We have 8 crystals of space group P-42_1m that contain oxygen and want one whose band gap is 2.485 eV, plus or minus 0.100 eV. One candidate at a time, we calculate it with LDA in SIESTA. The structures weren't relaxed again. They had been relaxed with PBE before.

We start with the mean atomic mass, which is known for all of them.

| candidate | mean atomic mass (u) |
|---|---|
| TiSiO4 | 23.32 |
| PtIrO4 | 75.22 |
| TiRuO4 | 35.49 |
| SnSiO4 | 35.13 |
| SiGeO4 | 27.45 |
| WO3 | 57.96 |
| MgNb2O6 | 34.01 |
| ZrSiO4 | 30.55 |

We can lean on what is known for crystals of space group P-42_1m that contain oxygen. There, those with a higher mean atomic mass have mostly shown a smaller band gap, and this guides the choice.

So we try PtIrO4 first, and the band gap is 0.000 eV. The value is below the target, so we move to ZrSiO4, with its lower mean atomic mass of 30.55 u. It gives 2.455 eV. That is within the tolerance, so this crystal is the one we were looking for, found after two runs.